### Search over biaxial strain in the (001) plane for a prescribed density of HfSnO4 (Cmmm)

This search determines the biaxial strain in the (001) plane that brings the density of HfSnO4 (Cmmm) to 8.211 g/cm³, within 0.010 g/cm³. Calculations use r2SCAN and are performed in VASP. Runs are available only at the following settings: -1, -0.5, 0, +0.5 and +1 %.

Starting at 0 %, the result is 8.150 g/cm³.

The current result is too low. It is known that stretching a crystal usually lowers its density. Accordingly, -0.5 % is chosen next. Result: 8.205 g/cm³.

The tolerance is met. No further runs are made.